In this example we had 14 crystals that contain magnesium and wanted to find one with a minimum direct gap of 2.194 eV, within 0.100 eV. We calculated the minimum direct gap with PBEsol in SIESTA 5.4.2, one candidate at a time. All structures had been relaxed with r2SCAN before we ran the calculations described here.

Before starting, we collected the known mean atomic mass of each candidate in a table.

| candidate | structure | mean atomic mass (u) |
|---|---|---|
| Mg2SeS | P3m1 | 39.9 |
| BaMgC2O6 | R-3m | 28.2 |
| LaYMgO4 | Aem2 | 45.2 |
| Mg6ZnO7 | R-3m | 23.1 |
| MgZnO2 | P3m1 | 30.4 |
| Mg2ScNbO6 | P4/mmm | 28.2 |
| Mg2Cd3Te5 | R3m | 102.4 |
| MgZnGa2In2O8 | Pm | 41.9 |
| Mg5Te4S | I-4m2 | 66.4 |
| MgZn4O5 | I4/mmm | 36.6 |
| Mg2ZrHfO6 | P4/mmm | 41.4 |
| LuMgCuAs2 | P3m1 | 82.5 |
| Mg3Sc2Al3InO12 | Cm | 26.2 |
| MgMoN2 | P6_3/mmc | 37.1 |

Among crystals that contain magnesium, a higher mean atomic mass had mostly gone together with a smaller minimum direct gap in earlier results. This pattern helped us decide which candidate to try.

1. The first candidate was LuMgCuAs2, and its minimum direct gap came out as 1.175 eV.
2. Too low. We moved to a crystal with a lower mean atomic mass and chose Mg5Te4S, at 66.4 u. Its result was 2.241 eV.

Since this matched the target of 2.194 eV closely enough, we had found the crystal we wanted.